The question is at which biaxial strain in the (001) plane the density of Hf4C3N (Pm-3m) comes to 12.56 g/cm³, within 0.02 g/cm³. It was answered by calculations with PBE using VASP 6.6.1. Calculations can be performed only at the following settings: 0, +0.8, +1.6 and +2.4 %.

At 0 %, the first calculation yielded 12.87 g/cm³. The result up to this point was too high. This, together with the fact that stretching a crystal usually lowers its density, led to +0.8 % being calculated next, and 12.71 g/cm³ was obtained.

According to a straight line through the two latest results, the target lies at about +1.55 %. At +1.6 %, the nearest possible setting, 12.55 g/cm³ was obtained. This lies within the tolerance, and the search was ended after three runs.

The runs described above are listed in the following table in the order in which they were performed.

```
strain (%)  density (g/cm³)
0                     12.87
0.8                   12.71
1.6                   12.55
```